The aim of this search is to find the share of In replaced by Sb at which the density of states near the Fermi level of In (I4/mmm) reaches 0.587 states/eV per atom, within 0.003 states/eV per atom. Each setting is checked by a calculation with PBE in VASP 6.6.1. No runs can be made between the listed settings, which are 0, 37.5, 50, 87.5 and 100 %.

The first run, at 50 %, gives 0.581 states/eV per atom.

As the result is too low and the direction of change is not yet known, the workflow tries 0 % next and obtains 0.490 states/eV per atom.

Reversing the direction of the previous step, which proved wrong, the run at 100 % yields 0.665 states/eV per atom.

Since the results at 50 % and 100 % bracket the target, the workflow continues at 87.5 %, which lies between them, and obtains 0.594 states/eV per atom.

No available setting meets the tolerance. The target of 0.587 states/eV per atom lies between the results of the neighbouring settings 50 % and 87.5 %, but both miss it by too much. Of the two, 50 % comes closest with 0.581 states/eV per atom, and linear interpolation places the target at roughly 67 %.